### In search of the right biaxial strain in the (0001) plane: the maximum zone-centre phonon frequency without LO shift of GaP (wurtzite)

The aim here is to find the biaxial strain in the (0001) plane at which GaP (wurtzite) attains a maximum zone-centre phonon frequency without LO shift of 361.45 cm⁻¹, to within 0.50 cm⁻¹. The answer comes from calculations with PBEsol, run in the unnamed plane-wave code. Within this study, a crystal can be computed at -1.5, -0.75, 0, +0.75 and +1.5 % only.

Starting at 0 % gives a value of 366.26 cm⁻¹.
The result is too high. To learn which way the value moves, a second calculation is made at -1.5 %, which returns 371.68 cm⁻¹.
On a linear estimate from the last two runs, the target lies near +1.33 %. The nearest setting on offer is +1.5 %, with a result of 361.25 cm⁻¹.
That meets the target: at +1.5 %, the value is 361.25 cm⁻¹, and the search ends after three runs.